Task: set the pressure so that the density of states near the Fermi level of SrVInO4 (I4mm) is 0.453 states/eV per atom, within 0.003 states/eV per atom. Method: PBEsol. Program: VASP. Runs are possible only at 0, 2.5, 5 and 7.5 GPa.

The first run, at 0 GPa, gives 0.266 states/eV per atom.

Run 1 was at an end of the available range. The value was too low. The search continues on the one remaining side. Setting 5 GPa gives 0.444 states/eV per atom.

Not far enough yet. Going further, to 7.5 GPa, gives 0.452 states/eV per atom.

The result is close enough to the target. No further run is needed.